Searching point defects in crystals that contain bismuth for a wanted change in volume per atom

Which of 12 point defects in crystals that contain bismuth has a change in volume per atom of -2.0 %, within 0.2 %? We calculate the change in volume per atom with r2SCAN+D3(BJ) in GPAW, one candidate at a time.

Here are the values of distance to the site's neighbours for the candidates, known from earlier calculations.

| candidate | crystal structure | defect | mean distance to neighbours (Å) |
|---|---|---|---|
| Bi2S3 | R-3m | 8.33% Sb | 2.990 |
| BiTeCl | P6_3mc | Se-doped, cell of 24 atoms | 2.921 |
| Bi2TeSe2 | R-3m | 12.5% As | 2.843 |
| BiSbTe3 | P3m1 | 11.1% As | 3.001 |
| Bi5SbTe5Se4 | P3m1 | 25% I | 3.217 |
| BiIO | P4/nmm | Sn-doped, cell of 24 atoms | 2.192 |
| BiI | C2/m | Te-doped, cell of 24 atoms | 2.960 |
| BiSbTeSe2 | Cm | Cl-doped, cell of 30 atoms | 2.975 |
| BiSbSe3 | Pnma | 25% Sn | 3.024 |
| BiSCl | Pnma | 25% P | 2.671 |
| BiSbTe2Se | P2/m | 25% I | 3.239 |
| Bi4As2Se3 | P-3m1 | Sn-doped, cell of 36 atoms | 3.033 |

We can use what earlier results tell us about point defects in crystals that contain bismuth. In these, the ones with a larger distance to the site's neighbours mostly also have a larger change in volume per atom, and this steers the search. Starting with Bi2S3 with 8.33% Sb, we find a change in volume per atom of 0.8 %. The value lies above the target, so we turn to Bi2TeSe2 with 12.5% As, whose distance to the site's neighbours of 2.843 Å is smaller. It comes out at -1.9 %. That makes this crystal the one we wanted, and the search is done.